My target is a band gap of 2.22 eV for MgGeO3 (C2/c), with a tolerance of 0.02 eV. I vary the share of Mg replaced by Zn and calculate each setting with LDA+U in VASP. Before these calculations, the structures had been relaxed with PBEsol. I have set up calculations at 0, 25, 50, 75 and 100 % only. Settings between these values are not possible.

I started at 100 %, which gives 2.06 eV. First run: extreme setting, value too low. Remaining settings lie on one side. Run at 75 % gives 2.21 eV. With that, the target of 2.22 eV is met within the tolerance, after two runs in total.